This part of the data set records a search for the isotropic strain that brings the minimum direct gap of La2O3 (P-3m1) to 3.79 eV, to within 0.01 eV, using calculations with PBEsol in the unnamed code. The settings available for runs are -5.33, -4.99, -4.04, -3.31 and 0 %, and each run uses exactly one of them.

At 0 %, the starting point, the calculation yields 3.86 eV. The search began at one end of the settings, where the result turned out too high. Only one direction was left open after that, and the following run, at -4.04 %, gave 3.76 eV. According to a linear estimate based on the last two runs, the target is reached at about -2.83 %. The nearest available setting is -3.31 %, where the result is 3.79 eV. With this the search was complete, since the result is within the tolerance.